Using PBE in CP2K, I calculate the band gap of one candidate at a time until one of 11 crystals that contain gallium reaches 2.20 eV, within 0.10 eV. All structures come from an earlier relaxation with PBEsol.

The mean atomic mass of each candidate is already known and is listed below.

| candidate | structure | mean atomic mass (u) |
|---|---|---|
| ScAl2GaN4 | Pm | 28 |
| Rb4AlGa3O8 | P-4m2 | 44 |
| GaInO3 | R3 | 47 |
| YAl4GaN6 | Cm | 29 |
| Ga2In4Sb5P | P3m1 | 103 |
| ZnGaNi2 | P4/mmm | 63 |
| Y2AlGaNi8 | Cmmm | 62 |
| Sc3Ga4InN8 | P1 | 40 |
| Al4GaAs5 | Cm | 55 |
| Al3GaO6 | R-3 | 25 |
| MnGa2GeO6 | P-6m2 | 36 |

Earlier results for crystals that contain gallium show that those with a higher mean atomic mass mostly have a smaller band gap. I use this to guide my choice.

The first candidate is YAl4GaN6. Its band gap comes out as 2.77 eV. The result lies above the target. Next I take Sc3Ga4InN8, with a higher mean atomic mass of 40 u, and obtain 2.19 eV. This crystal meets the requirement, so no further candidates need to be checked.